For BiSbTe2O2 (Cmmm), the pressure giving a lattice parameter c of 3.2657 Å within 0.0020 Å is located with PET-OMat-S calculations in UPET. Calculations can be carried out only at 0, 1.5, 3, 4.5 and 6 GPa.

Starting at 0 GPa, the result is 3.2889 Å.

It is known that pressure usually shortens the lattice parameters. With the current value too high, 3 GPa was therefore chosen next, and 3.2652 Å was obtained. With this, 3.2657 Å is matched within the tolerance after two runs, and the search is closed.